Matching a wanted elastic constant C13 within crystals of four elements

To find which of 9 crystals of four elements reaches an elastic constant C13 of 58.2 GPa within 6.0 GPa, the candidates are calculated in turn with PET-MAD-S 1.6 in UPET.

Previous calculations have determined the mean nearest-neighbour distance of each candidate. These values are collected in the table below.

```
candidate,structure,mean nearest-neighbour distance (Å)
CaSnNCl,R3m,2.4816
GaIn2As2N,I-4m2,2.3428
TaV2CN2,P3m1,2.1055
WMoSiB,P3m1,2.3275
ZrWMo4N6,P3m1,2.1739
AlInAg2Te4,I-4,2.6981
Ga4InAs3P2,R3m,2.4190
Li2VSbO6,R-3,1.8945
MgCu5Se3S3,P3m1,2.2836
```

The choice of candidates is guided by earlier results for crystals of four elements: there, a larger mean nearest-neighbour distance mostly comes with a lower elastic constant C13.

The search begins with Ga4InAs3P2, which gives 31.3 GPa. Because the value is too low, the search turns to WMoSiB, which has a smaller mean nearest-neighbour distance (2.3275 Å). The calculation gives 188.0 GPa. The last two results, joined by a straight line, meet the target at a mean nearest-neighbour distance of about 2.4033 Å. Of the remaining crystals, GaIn2As2N (2.3428 Å) is closest. It gives 60.1 GPa. That meets the target of 58.2 GPa within the tolerance, and the search stops after three runs.